## A target band gap among crystals that contain germanium

Target: a band gap of 2.73 eV, within 0.08 eV, among 11 crystals that contain germanium. Candidates are computed in turn with HSE06@PBE in GPAW 26.7.0. Relaxation of the structures was done earlier with rev-vdW-DF2, not with the method used here. The mean atomic mass of each candidate is already known:

```
candidate            mean atomic mass (u)
GeSnO2 (Aem2)                       55.83
Ge7SnSe5S3 (Pm)                     69.88
Ge2BiAsTe5 (P3m1)                  118.57
GeS (wurtzite)                      52.34
GeBi2Sb2Te7 (P-3m1)                135.61
ZnGeO2 (P4/nmm)                     42.50
MgGeO2 (Cmc2_1)                     32.23
Ge5Sn3TeSe7 (Pm)                    87.48
HfGeTe4 (Cmc2_1)                   126.92
GeSnTe2 (P2_1/m)                   111.63
Ge4S3O (Pm)                         50.34
```

Among crystals that contain germanium, those whose mean atomic mass is higher have mostly shown a smaller band gap in earlier results. The search uses this as a guide.

First up is Ge2BiAsTe5, at 0.49 eV. To go up, the next choice is MgGeO2, whose mean atomic mass of 32.23 u is lower. It gives 2.74 eV. This crystal fits the target, so the search stops here.